Which of 13 crystals of space group P1 has a band gap of 1.658 eV, within 0.100 eV? We calculate the band gap for one candidate at a time, using HSE06@PBE in GPAW 26.7.0. The structures used here come from an earlier relaxation with PBEsol.

The following table lists the mean atomic mass of the candidates, which is already known.

| candidate | mean atomic mass (u) |
|---|---|
| SiSeS | 46.37 |
| SnSeS | 76.58 |
| ZrSi2GeN4O2 | 30.80 |
| MgZn3Si4N8 | 27.80 |
| AlGaIn4P6 | 61.82 |
| Ge6Te5S | 92.15 |
| Si2SnS5O | 39.02 |
| AlGa3TeSeS2 | 63.36 |
| AlIn3AsP3 | 67.41 |
| Al2Ga4PN5 | 36.16 |
| BaSrCd2As4O14 | 44.25 |
| Al3Ga5N8 | 33.85 |
| GeSeS | 61.22 |

Earlier results for crystals of space group P1 show a trend. Those with a higher mean atomic mass mostly have a smaller band gap. I used this to choose the next candidate. The first candidate is MgZn3Si4N8. Its band gap comes out as 4.961 eV. The value is too high, so the next crystal needs a higher mean atomic mass. We try AlIn3AsP3 (67.41 u) and get 1.664 eV. It meets the target within the tolerance. The search needed two runs to find this crystal.